Screening of crystals that contain oxygen for a given band gap

We screen 12 crystals that contain oxygen for a band gap of 6.556 eV, with a tolerance of 0.200 eV. Each calculation uses MS0 in VASP and treats a single candidate. Known values of the volume per atom, from earlier calculations, are listed for each candidate in the table.

| candidate | structure | volume per atom (Å³) |
|---|---|---|
| WO3 | ReO3 type | 13.8 |
| ZrTiO4 | I-4m2 | 13.0 |
| Sr3MgO | Pm-3m | 30.4 |
| Zr3HfO8 | I-42m | 11.3 |
| SiO2 | rutile | 7.8 |
| LiScO2 | P6_3/mmc | 12.5 |
| Sc3ZnO | Pm-3m | 16.7 |
| Bi2SeO2 | I4/mmm | 18.6 |
| Mg2HfTiO6 | R3 | 10.8 |
| MgTiO3 | R-3 | 10.3 |
| Hf2N2O | I4/mmm | 17.0 |
| ZrO | rock salt | 12.0 |

The choice of candidates follows a trend in earlier results for crystals that contain oxygen. There, a larger volume per atom mostly comes with a smaller band gap.

The search begins with Sc3ZnO. Its band gap is 0.000 eV.

The value lies below the target, so we move to a smaller volume per atom. SiO2 has 7.8 Å³ and gives 6.450 eV.

This crystal is therefore the one sought, and the search ends.